The question is at which share of N replaced by C the mean nearest-neighbour distance of Nb2N (P-31m) reaches 2.178 Å, within 0.001 Å. I answer it with optB88-vdW calculations in SIESTA 5.4.2. The set of settings I can compute is fixed to 0, 33.3, 66.7 and 100 %, and no other setting can be checked.

Run 1 is at 66.7 %. It gives 2.183 Å. The value is too high, but I do not yet know the direction. At 100 %, I obtain 2.196 Å. That was the wrong direction. Next I take 33.3 %, on the other side, with a result of 2.178 Å. The result lies within the tolerance. I end the search after three runs.

Below, the runs described in this protocol are given in the order in which I made them.

| share replaced (%) | mean nearest-neighbour distance (Å) |
|---|---|
| 66.7 | 2.183 |
| 100 | 2.196 |
| 33.3 | 2.178 |